The aim is to find the strain along [001] under uniaxial stress at which the band gap of SrSe (rock salt) reaches 3.35 eV, within 0.01 eV. This is determined with G0W0@PBE calculations in VASP 6.6.1. All structures used here had previously been relaxed with PBEsol. Runs are available at -2.4, -1.2, 0, +1.2 and +2.4 % and at no intermediate or further settings.

The first calculation is done at 0 % and gives 3.47 eV.

Too high a value was obtained. With only one run the direction is unknown, so a second one is done at −2.4 %. It gives 3.35 eV. Since this is close enough to 3.35 eV, the search is complete.